# Selecting one of the crystals that contain calcium by its formation energy

A crystal with a formation energy of -0.678 eV/atom, within 0.080 eV/atom, is sought among 10 crystals that contain calcium. One candidate at a time is calculated with SevenNet-0 in SevenNet 0.13.0.

Previous calculations give the volume per atom of all candidates. They are shown in the following table.

```
candidate             structure  volume per atom (Å³)
Ca3MgSe4                  Pm-3m                25.136
SrCa                     P4/mmm                48.348
CaTi2PbO6                  Imm2                12.112
SrCaTi2O6                 I-42m                11.879
Ba2SrCaAg4Bi4              C2/m                31.617
CaRuO3         cubic perovskite                12.173
BaCaSn2O6                 Fm-3m                14.096
Ca2HfRuO6                P4/mmm                12.997
Ca4BiSbO                   Cmcm                26.566
Ca2NbO4                  I4/mmm                13.962
```

For crystals that contain calcium, earlier results link the volume per atom to the formation energy. Those with a larger volume per atom mostly have a higher formation energy. The search makes use of this trend.

1. Candidate 1 is CaRuO3. Its formation energy is -1.679 eV/atom.
2. Too low a result calls for a larger volume per atom. The candidate Ca3MgSe4, at 25.136 Å³, gives -1.794 eV/atom.
3. The value for Ca3MgSe4 went the wrong way. This shows that the volume per atom is not the only factor. Since the value is too low, Ba2SrCaAg4Bi4 is taken next for its larger volume per atom of 31.617 Å³. The result is -0.642 eV/atom.

This crystal meets the target within the tolerance. The search is complete.